## Screening crystals of space group Pm by shear modulus

This search runs through 11 crystals of space group Pm, one calculation at a time, until one has a shear modulus of 19 GPa, within 2 GPa. All calculations use SevenNet-0 in SevenNet. The starting point is the mean nearest-neighbour distance of each candidate, which earlier calculations have already supplied:

| candidate | mean nearest-neighbour distance (Å) |
|---|---|
| Zr2TiWSi4 | 2.5738 |
| Y2Sc6AlInN10 | 2.2442 |
| CoNi2PtSi4 | 2.3204 |
| AlW2Mo3 | 2.6998 |
| Ba2Ca2LiMg3Zn4 | 3.0584 |
| Zr2Sn2Te3SeS4 | 2.6766 |
| NiAg4PdSn2 | 2.8300 |
| Co3PdSiGe | 2.3485 |
| Ga3In3SbAs5 | 2.5693 |
| CoPdSiGe | 2.3426 |
| AlGaIn2As2P2 | 2.4719 |

Earlier results for crystals of space group Pm show that those with a larger mean nearest-neighbour distance mostly have a lower shear modulus. This trend guides the choice among the candidates.

Starting with Ba2Ca2LiMg3Zn4, we find a shear modulus of 8 GPa. The result is below the target. Turning to a crystal with a smaller mean nearest-neighbour distance, we pick NiAg4PdSn2 (2.8300 Å) and get 11 GPa. To bring the value up toward the target, we take AlW2Mo3, with a smaller mean nearest-neighbour distance of 2.6998 Å. Its result is 21 GPa. This result is within the tolerance, and so this crystal is the answer to the search.